# Locating a target value of maximum zone-centre phonon frequency without LO shift among crystals of three elements

The aim of this search is to identify, among 12 crystals of three elements, one whose maximum zone-centre phonon frequency without LO shift equals 167.25 cm⁻¹ to within 20.00 cm⁻¹. Each candidate was calculated individually with VASP at the r2SCAN level.

The following table lists, for each candidate, the volume per atom established in earlier calculations.

| candidate | volume per atom (Å³) |
|---|---|
| TiMoN2 (Pmm2) | 9.82 |
| Mg3Cd2O5 (R-3m) | 10.81 |
| Pb4Se3S (P4/mmm) | 28.82 |
| BaCu2S2 (I4/mmm) | 19.10 |
| Y3InN (Pm-3m) | 22.25 |
| Ga4Sb3P (P-43m) | 26.46 |
| HfWSi (Pnma) | 16.42 |
| Sr2MoO4 (I4/mmm) | 14.07 |
| Ga2SbN (P3m1) | 18.92 |
| GaBP2 (R3m) | 15.82 |
| Hg4Te3Se (P-43m) | 34.08 |
| MnPtSb (half-Heusler) | 19.96 |

Previous results for crystals of three elements show a general tendency for the maximum zone-centre phonon frequency without LO shift to be lower when the volume per atom is larger, and candidates were chosen with this in mind.

For Mg3Cd2O5, taken first, the result is 622.45 cm⁻¹.

Being above the target, this result points to a larger volume per atom. Ga4Sb3P, with 26.46 Å³, was therefore calculated next and gives 308.58 cm⁻¹.

Joining the last two points by a straight line suggests a volume per atom of roughly 33.51 Å³. We therefore calculated Hg4Te3Se (34.08 Å³), the closest of those left, obtaining 145.36 cm⁻¹.

This is too low, so a crystal with a smaller volume per atom was chosen next: Pb4Se3S, with a volume per atom of 28.82 Å³. It gives 175.04 cm⁻¹.

The search thus ends with this crystal, whose value agrees with the target of 167.25 cm⁻¹ within the tolerance.